Finding the strain along [110] under uniaxial stress that gives a target volume per atom for Zn2TeSe (P-4m2)

Question: at what strain along [110] under uniaxial stress does the volume per atom of Zn2TeSe (P-4m2) reach 25.01 Å³, within 0.01 Å³? I answered this with PET-MAD-S 1.6+D3(BJ) calculations in UPET 0.3.1. There are no runs outside -1, 0, +1 and +2 %, so intermediate settings cannot be checked.

At +1 % the result is 25.15 Å³. The last value is too high, and stretching a crystal usually gives it more volume. The next setting is therefore -1 %, with a result of 25.01 Å³. That is close enough to 25.01 Å³ to be within the tolerance, so no further runs are needed.